Screening crystals of two elements for a target density

Which crystal should we pick? The candidates are 12 crystals of two elements. The goal is a density of 8.342 g/cm³, within 0.200 g/cm³. We compute the density of each candidate separately, with PET-OMat-S in UPET.

To guide the choice, we use the mean atomic mass. It is known for all candidates, as listed below.

```
candidate    structure  mean atomic mass (u)
Ti2Pd           I4/mmm                  67.4
NbGe             P2_13                  82.8
In2B              Pnnm                  80.1
NbW3              Cmmm                 161.1
Ga4Au             Ccce                  95.2
ZrO2            rutile                  41.1
ZrCo         CsCl type                  75.1
Cd6Mo            Fm-3m                 110.1
In4Cu             C2/m                 104.6
HfO2              Pbca                  70.2
CrSe       zinc blende                  65.5
SiO2              Ima2                  20.0
```

We can use a trend seen in crystals of two elements. Those with a higher mean atomic mass mostly have a higher density.

We start with NbGe. The result is 7.963 g/cm³.

Since the value is too low, a crystal with a higher mean atomic mass is chosen next. This is Ga4Au, with 95.2 u, and it gives 8.200 g/cm³.

This crystal is the one we were looking for.